For Al2GaInO6 (Cm), the question is which biaxial strain in the (010) plane brings the minimum direct gap to 3.036 eV within 0.008 eV. Calculations with PBEsol in VASP 6.6.1 were used to find out. The calculations were limited to the settings -3, -2, -1 and 0 %. Any answer therefore refers to one of these values rather than to a point in between.

The search began with a run at 0 %, giving 2.961 eV.
The first run used the setting at one end of the available range, and the value it gave was too low. This meant that only the settings on one side of it were left to try, so the next run used −1 %, which gave 3.031 eV.
This lies close enough to the target of 3.036 eV, and the search was therefore stopped after two runs.